At which pressure does the lattice parameter b of AuBiH4 (Cmmm) reach 6.707 Å, within 0.030 Å? Calculations with LDA in SIESTA answer this. The choice is limited to 0, 1.5, 3, 4.5 and 6 GPa, since runs are possible only there.

Starting at 1.5 GPa, the value is 6.986 Å. 4.5 GPa comes next and gives 6.709 Å. It was chosen because the value so far is too high and pressure usually shortens the lattice parameters. The result is within the tolerance, and no further run is needed.